**Matching a required band gap within a set of crystals that contain caesium**

This search looked for a crystal among 11 crystals that contain caesium whose band gap was 5.1 eV to within 0.2 eV. Each candidate was calculated separately with PBE in FLEUR MaX-R8.1. Each candidate is listed below with its mean atomic mass, which was known before the search.

| candidate | structure | mean atomic mass (u) |
|---|---|---|
| CsYHf2O6 | P4/mmm | 67 |
| Cs4RbI3Br2 | P4/mmm | 116 |
| CsRbLi4Cl6 | C2/m | 38 |
| CsAg3O2 | P-3m1 | 81 |
| CsBaSb4 | Pm | 126 |
| Cs2InBiBr4Cl2 | I4/mmm | 98 |
| Cs2SnF6 | P-3m1 | 55 |
| Cs2InAgBr6 | Fm-3m | 97 |
| Cs2AuPtO6 | Fm-3m | 75 |
| Cs3SF | Pm-3m | 90 |
| CsCdF3 | cubic perovskite | 60 |

The choice was guided by earlier results for crystals that contain caesium: in most of them, a higher mean atomic mass came with a smaller band gap. The search began with Cs2AuPtO6, whose band gap came out as 0.0 eV. The value was too low. The search moved to a lower mean atomic mass with CsRbLi4Cl6 (38 u), which gave 5.2 eV. Its result lay close enough to the target of 5.1 eV, so this was the crystal that was looked for.